### Searching germanium-doped crystals for a target maximum gap near the Fermi level

In this example we search 10 germanium-doped crystals for a maximum gap near the Fermi level of 0.55 eV, allowing 0.10 eV, and we calculate the maximum gap near the Fermi level of one candidate at a time with PBEsol in the unnamed code. From earlier calculations we already know the distance to the site's neighbours of each candidate, as listed in the following table.

```
candidate   crystal structure                      defect  mean distance to neighbours (Å)
CdCu2SiS4              Pmn2_1  Ge-doped, cell of 32 atoms                            2.248
Ba2In2O5                 Ima2  Ge-doped, cell of 36 atoms                            1.987
RbKAs2F12                 P-1  Ge-doped, cell of 32 atoms                            1.808
Ga3InP4                  Amm2  Ge-doped, cell of 32 atoms                            2.452
Sr2SnO4                  Cmce  Ge-doped, cell of 28 atoms                            1.928
NaNO3                    R-3c  Ge-doped, cell of 30 atoms                            1.698
CaFeP2O7                  P-1  Ge-doped, cell of 44 atoms                            1.755
Sr2NbAlO6               Fm-3m  Ge-doped, cell of 40 atoms                            1.885
Zn2Si2As3P                 C2  Ge-doped, cell of 32 atoms                            2.392
BeSnAs2                 I-42d  Ge-doped, cell of 32 atoms                            2.475
```

Since earlier results for germanium-doped crystals mostly pair a larger distance to the site's neighbours with a smaller maximum gap near the Fermi level, we can use the distance to the site's neighbours to steer the search among these candidates. The first candidate is Ge-doped Zn2Si2As3P, and the calculation gives a maximum gap near the Fermi level of 0.80 eV. This is too high, so a crystal with a larger distance to the site's neighbours is chosen next: Ge-doped Ga3InP4, with a distance to the site's neighbours of 2.452 Å. It gives 0.99 eV. Against the rule of thumb, the result for Ge-doped Ga3InP4 moved away from the target, so the distance to the site's neighbours alone does not settle the matter. We proceed with the next step. As the last result is too high, we pick Ge-doped BeSnAs2, whose distance to the site's neighbours of 2.475 Å is larger, and find 0.51 eV. That falls within the tolerance, so the search ends here with this crystal after three runs.